The aim is to find the biaxial strain in the (0001) plane at which the density of AlGaBAs3 (P3m1) reaches 4.43 g/cm³, to within 0.01 g/cm³. The density is calculated with PBE in GPAW. Calculations are available only at the following settings: -0.8, 0, +0.8 and +1.6 %.

Starting at −0.8 %, the result is 4.55 g/cm³.

It is known that stretching a crystal usually lowers its density. With the current value too high, the next run therefore uses +0.8 % and returns 4.43 g/cm³. This is within the tolerance, and the search ends after two runs.